Crystals that contain arsenic: selection by minimum direct gap

Question: which of 15 crystals that contain arsenic has a minimum direct gap of 1.72 eV, within 0.05 eV? The minimum direct gap is calculated with PBEsol+D3(BJ) in GPAW, one candidate at a time. Structures: relaxed with PBEsol prior to the calculations reported here.

The following table gives the mean atomic mass, known beforehand, for every candidate.

| candidate | mean atomic mass (u) |
|---|---|
| AlGaAsP (Pmc2_1) | 50.7 |
| Cd2As2O7 (C2/m) | 44.2 |
| Al2Ga2As3P (Cm) | 56.1 |
| LiBeAs (P4/nmm) | 30.3 |
| Al3GaAsP3 (Cm) | 39.8 |
| BaCaAsI (Pmm2) | 94.8 |
| Al2AsP (Pmn2_1) | 40.0 |
| Al2In2BAs5 (Cm) | 66.9 |
| CaMg2BiAs (P3m1) | 74.5 |
| AlGa2AsP2 (Imm2) | 50.5 |
| AlGa2As3 (P3m1) | 65.2 |
| Al2SbAs (R3m) | 62.7 |
| Ga6SbAsP4 (Cm) | 61.6 |
| AlAs (wurtzite) | 51.0 |
| CaMg2As2 (P-3m1) | 47.7 |

Earlier results for crystals that contain arsenic show that those with a higher mean atomic mass mostly have a smaller minimum direct gap. This guides the choice of candidates.

Starting with Cd2As2O7 gives 1.96 eV.

Above target, so the next choice is AlAs, with a higher mean atomic mass of 51.0 u. It yields 1.71 eV.

This crystal satisfies the tolerance for the target value 1.72 eV, which ends the search after two runs.